This part of the work searches over share of S replaced by Se for NbCu3S4 (P-43m) until its mean nearest-neighbour distance matches 2.385 Å to within 0.006 Å, using SevenNet-l3i5 calculations in SevenNet. We can carry out the calculations at 0, 25, 75 and 100 %, and at no other settings.

At 25 %, the starting point, the result is 2.353 Å.

This falls short of the target, and a single run gives no direction, so we added a run at 75 %. The result is 2.386 Å.

This meets the target of 2.385 Å within the tolerance, and the search is finished.

An interpolation between the runs puts the setting for exactly 2.385 Å at about 73.5 %.